### How I found the strain along [010] under uniaxial stress for a chosen density in Sc2GeTe2S2 (Imm2)

I wanted to find the strain along [010] under uniaxial stress at which Sc2GeTe2S2 (Imm2) has a density of 4.476 g/cm³, give or take 0.004 g/cm³, and used r2SCAN in VASP to get there. Keep in mind that I can only compute at -0.75, 0, +0.75 and +1.5 %.

My first run was at 0 %, which gives 4.532 g/cm³. The current value is too high. I went to +1.5 % because stretching a crystal usually lowers its density, and that run returned 4.477 g/cm³. That meets the target within the tolerance, after two runs.